## Screening crystals of two elements by their density

Our task is to find a crystal. It should have a density of 13.65 g/cm³, within 0.30 g/cm³. The candidates are 12 crystals of two elements, and we calculate them one by one with EAM in LAMMPS 22 Jul 2025.

Each candidate has a known mean atomic mass. The following table lists them.

| candidate | mean atomic mass (u) |
|---|---|
| W3Mo5 (C2/m) | 129 |
| CoPt (P4/nmm) | 127 |
| Ni2Pd (C2/c) | 75 |
| Fe3Ni2 (Fmmm) | 57 |
| Cu3Pt (C2/m) | 96 |
| Co3Pd2 (C2/m) | 78 |
| Fe3Pd5 (Pmm2) | 87 |
| W2Mo (CdI2 type) | 155 |
| FePd3 (P4/mmm) | 94 |
| TaAu (CsCl type) | 189 |
| TiW3 (C2/m) | 150 |
| Fe2Ni (cubic Laves) | 57 |

For crystals of two elements, a higher mean atomic mass mostly goes with a higher density. Earlier results show this. It helps us pick the next candidate.

1. Our first choice is Fe3Ni2. For it we obtain 8.41 g/cm³.
2. This falls short of the target. Next we look for a higher mean atomic mass. We take CoPt, whose mean atomic mass is 127 u. It yields 16.32 g/cm³.
3. By a straight line through the last two points, the target lies near 103 u in mean atomic mass. Cu3Pt (96 u) is nearest and gives 13.52 g/cm³.

This is the crystal we were looking for. The search stops here.